This section identifies a crystal among 10 crystals of space group R-3m whose density equals 4.59 g/cm³ within 0.10 g/cm³. Each candidate is calculated in turn with PBE+D3(BJ) in CP2K.

The table below lists the mean atomic mass, which we know in advance for all candidates.

| candidate | mean atomic mass (u) |
|---|---|
| InCu3O2 | 56.24 |
| NaTlO2 | 64.84 |
| InAg3O2 | 78.40 |
| MgTl2As2 | 116.58 |
| Ca2PI | 59.51 |
| Bi2TeI | 168.12 |
| Sr2BrN | 67.29 |
| GaAlSb2 | 85.06 |
| InAu3O2 | 122.95 |
| Sr2NF | 52.06 |

Earlier results for crystals of space group R-3m show that those with a higher mean atomic mass mostly have a higher density, and this guides the choice of candidates.

Our first calculation, for Bi2TeI, gives 7.55 g/cm³. This is too high, so we turn to a crystal with a lower mean atomic mass: MgTl2As2, with a mean atomic mass of 116.58 u, gives 7.25 g/cm³. The result lies above the target, which points to NaTlO2 with its lower mean atomic mass of 64.84 u. It yields 7.75 g/cm³. Contrary to the rule of thumb, NaTlO2 takes the value further from the target. The mean atomic mass evidently does not decide the outcome alone, and the search goes on. To bring the value down, we move to Sr2NF, which has a lower mean atomic mass (52.06 u). Its result is 4.57 g/cm³. This crystal is therefore the one we look for, and the search ends.